Minimum direct gap among films with (100) faces that contain phosphorus

Problem: which of 16 films with (100) faces that contain phosphorus has a minimum direct gap of 0.997 eV, to within 0.030 eV? We calculate the minimum direct gap with PBEsol in VASP 6.6.1, one candidate at a time.

Previous calculations have already given the mean nearest-neighbour distance of all candidates, summarised below.

| candidate | crystal structure | film | mean nearest-neighbour distance (Å) |
|---|---|---|---|
| Al5AsP4(100) | I-4 | 13.1 Å | 2.35 |
| Al3Sb2P(100) | Imm2 | 10.5 Å | 2.45 |
| AlIn2SbP2(100) | Imm2 | 10.5 Å | 2.50 |
| In4SbPN2(100) | – | 8 Å, Sb at the surface | 2.24 |
| Al4InAs2P3(100) | Imm2 | 6.0 Å | 2.40 |
| Al2GaP2N(100) | Imm2 | 3.6 Å | 2.08 |
| Al3Ga2As4P(100) | I-4m2 | 6.0 Å | 2.42 |
| In5SbAs2P2(100) | I-4m2 | 8.6 Å | 2.59 |
| In3As2P(100) | Imm2 | 6.4 Å | 2.57 |
| In2PN(100) | Pmn2_1 | 7.6 Å | 2.21 |
| AlInP2(100) | Pmn2_1 | 6.0 Å | 2.38 |
| NaLiAsPN4(100) | I-4 | 9.9 Å | 1.79 |
| BaLiGaP2(100) | I-4m2 | 4.0 Å | 2.46 |
| Ga2InSbP2(100) | I-4m2 | 4.1 Å | 2.40 |
| AlGa2P3(100) | C2 | 17.3 Å | 2.35 |
| Al2Ga3Sb4P(100) | Imm2 | 4.2 Å | 2.53 |

Among films with (100) faces that contain phosphorus, a larger mean nearest-neighbour distance has so far mostly gone with a smaller minimum direct gap. This guides the choice of the next candidate.

Starting with NaLiAsPN4(100), we find a minimum direct gap of 1.275 eV. The value exceeds the target, so Al2GaP2N(100), with a larger mean nearest-neighbour distance of 2.08 Å, comes next and gives 1.227 eV. That is too high, so the next candidate has a larger mean nearest-neighbour distance: In4SbPN2(100), with 2.24 Å. It gives 0.979 eV. The search ends here, since this is the crystal we wanted.